The problem is to find the pressure at which the volume per atom of Ta2WC3 (C2/m) reaches 10.44 Å³, within 0.02 Å³. Calculations with r2SCAN in the unnamed code are used to answer it. The search is restricted to the settings at which runs can be performed, namely 0, 5, 10 and 15 GPa.

The first run, at 0 GPa, gives 10.86 Å³. We know from physics that pressure lowers the volume per atom. With the present value too high, the appropriate next setting is 5 GPa, and the calculation there gives 10.71 Å³. A linear estimate from the last two results places the target near 14.0 GPa. We therefore run at 15 GPa, the nearest setting available, and obtain 10.43 Å³. This lies within the tolerance of the target, and the search ends here after three runs.